### Screening sheets that contain cadmium for a target ionisation energy

Runs with HSE06 in VASP are made on 9 sheets that contain cadmium, one candidate at a time, to find one with an ionisation energy of 10.4 eV to within 0.1 eV. The crystal structures had been relaxed beforehand with PBE+D3(BJ).

The band gap of each candidate is known from earlier calculations:

```
candidate	form	band gap (eV)
ZnCdP2S6	single layer	3.364
CdBr2	3 layers	4.184
CdPbI4	2 layers	3.048
CdCl2	parallel, Cl over Cd	5.175
CdI2	single layer	3.442
Cd2AsI	single layer	1.073
MgCdCl4	3 layers	5.458
CdF2	single layer	5.895
MgCdBr2Cl2	single layer	4.922
```

As a guide: in earlier results for sheets that contain cadmium, a larger band gap usually came with a higher ionisation energy.

We begin with ZnCdP2S6. Its ionisation energy is calculated as 6.8 eV. That is too low, so a crystal with a larger band gap is next: CdF2, whose band gap is 5.895 eV. It gives 10.4 eV. This crystal is the one sought, and the search ends.